# Selecting among crystals that contain bismuth by density

The search covers 13 crystals that contain bismuth, looking for a density of 6.71 g/cm³ with a tolerance of 0.20 g/cm³. Each candidate is calculated separately with r2SCAN+SOC in the unnamed plane-wave code.

Each candidate comes with a known mean atomic mass, listed here.

```
candidate	structure	mean atomic mass (u)
AlGaBi2	P3m1	129
La4BiSb3	Pm-3m	141
LiBi	P4/mmm	108
Li3Bi	I4/mmm	57
Ca6PbBiN2	Fm-3m	68
Li2AuBi	F-43m	105
ZrZn4Bi2As2	P4/mmm	102
PbBi	P4/mmm	208
BiF3	Fm-3m	66
Lu2BiN	P4/nmm	143
Sr2SnBiP2	P4mm	94
AuBi	NiAs type	203
Li2HgBi	F-43m	106
```

Among crystals that contain bismuth, a higher mean atomic mass mostly goes with a higher density, according to earlier results. The search uses this trend to pick the next candidate.

Calculation starts with Li3Bi, whose density comes out at 5.08 g/cm³. A value that is too low calls for a higher mean atomic mass, so Sr2SnBiP2, whose mean atomic mass is 94 u, is calculated next, giving 5.26 g/cm³. This is too low, so a crystal with a higher mean atomic mass is next: AlGaBi2, with 129 u. It gives 6.61 g/cm³. This is the crystal sought, and the search ends.